Using shear strain between [010] and [001] to steer Ti4Ni4Si3Ge (Pm) toward a chosen mean nearest-neighbour distance

The aim is to find the shear strain between [010] and [001] at which Ti4Ni4Si3Ge (Pm) has a mean nearest-neighbour distance of 2.3241 Å, to within 0.0020 Å. The runs use LDA in CP2K 2026.2. Only the settings 0, +2.25, +4.5 and +6.75 % are available, so the search is limited to these values.

We start at 0 % and get 2.3587 Å. The value from the first run, made at the extreme setting, is too high. With only one direction left, we take +4.5 % next. The result is 2.3364 Å. Following a straight line through the two latest results, the target should lie near +7.0 %. The run at +6.75 %, the nearest setting, gives 2.3245 Å. This is within the tolerance, so the search ends here.